The aim is to find the biaxial strain in the (001) plane at which the volume per atom of Sc3InN4 (C2/m) equals 11.783 Å³ to within 0.010 Å³. Calculations were performed with PBE in Quantum ESPRESSO 7.5. The computed settings are restricted to -1.5, -1, -0.5 and 0 %.

Starting at 0 %, the calculation gives 11.857 Å³. Because stretching a crystal usually gives it more volume and the present value is too high, setting -0.5 % was taken next. It gave 11.778 Å³. This is within the tolerance, and the search ends after two runs. Interpolation between the runs places exactly 11.783 Å³ at about -0.468 %.